Among 17 crystals that contain phosphorus, we look for one whose elastic constant C11 comes to 106 GPa, allowing 6 GPa. The elastic constant C11 is obtained with PET-OMAD-S in UPET 0.3.1, candidate by candidate.

Values of the volume per atom, known from earlier calculations, are available for all candidates and are gathered below.

| candidate | structure | volume per atom (Å³) |
|---|---|---|
| Al5As2P3 | I-4m2 | 21.393 |
| Cd3Cu3P4 | P-43m | 18.223 |
| Mg6AsP3 | R-3m | 21.799 |
| AlIn2BiP2 | P3m1 | 26.940 |
| Al3PN2 | I-4m2 | 13.204 |
| Ga4AsP3 | P-4m2 | 20.723 |
| Al4SbAsP2 | I-42m | 22.977 |
| In2B2Sb3P | P3m1 | 23.066 |
| SrCuP | P6_3/mmc | 20.074 |
| In4AsPN2 | P-42m | 20.609 |
| In6As5P | P3m1 | 27.775 |
| In4SbAs2P | R3m | 28.995 |
| BaMg2P2 | P-3m1 | 24.554 |
| Li2TaPO6 | P4/m | 9.489 |
| Ca6P3Br2Cl | P31m | 28.665 |
| Na2CuPS4 | I-4 | 20.417 |
| Al2GaAs2P | I-4m2 | 21.985 |

Among crystals that contain phosphorus, a larger volume per atom has mostly gone together with a lower elastic constant C11 in earlier results, and the search makes use of this. The first candidate is Mg6AsP3, whose elastic constant C11 comes out at 113 GPa. This is too high, so a crystal with a larger volume per atom comes next: Al2GaAs2P, with 21.985 Å³. It gives 130 GPa. The step to Al2GaAs2P did not bring the value closer to the target, despite the rule of thumb. Evidently the volume per atom is not the only factor, and the search proceeds. Being too high, the value points to a larger volume per atom. Accordingly, BaMg2P2 (24.554 Å³) is calculated next, giving 99 GPa. A straight line through the last two results puts the target at a volume per atom of about 23.974 Å³. Of the crystals left, In2B2Sb3P comes nearest, at 23.066 Å³, and gives 94 GPa. Against expectation, the calculation for In2B2Sb3P leads away from the target. Since the volume per atom does not account for everything, more candidates have to be tried. With the last value too low, Al4SbAsP2 is taken next, as its volume per atom (22.977 Å³) is smaller. The calculation yields 103 GPa. The crystal sought is therefore this one, found within the tolerance of the target after five runs.